BPO4 (I-4): finding the pressure that gives the wanted volume per atom

Target: a volume per atom of 10.574 Å³ for BPO4 (I-4), within 0.060 Å³. To get there, the pressure is changed and each run is calculated in VASP 6.6.1 with PBEsol. Runs can be done only at 0, 1.5, 3 and 4.5 GPa.

The first setting tried is 0 GPa, which gives 10.694 Å³. Pressure lowers the volume per atom. With the value too high, that points to 1.5 GPa as the next setting. Result: 10.402 Å³. No setting meets the tolerance. The target of 10.574 Å³ lies between the results of 0 GPa and 1.5 GPa, which are neighbours, but neither is close enough. Closest is 0 GPa, at 10.694 Å³. A straight line between the two results reaches the target at about 0.6 GPa.